### Finding the biaxial strain in the (010) plane at which Li2CdSnS4 (Pmn2_1) reaches a target band gap

At which biaxial strain in the (010) plane does the band gap of Li2CdSnS4 (Pmn2_1) reach 3.025 eV, within 0.010 eV? We answer this with mBJ calculations in VASP. The atomic positions and cells had been relaxed with r2SCAN before these runs. The available settings are -1.5, 0, +1.5 and +3 %. Runs at any other setting are not possible.

Our first calculation is at 0 %. It yields 3.158 eV.

Too high. With only one point, the direction is unclear. A run at -1.5 % gives 3.188 eV.

The result moved further from the target. A run on the other side, at +1.5 %, gives 3.030 eV.

The result lies within the tolerance of the target value. We stop.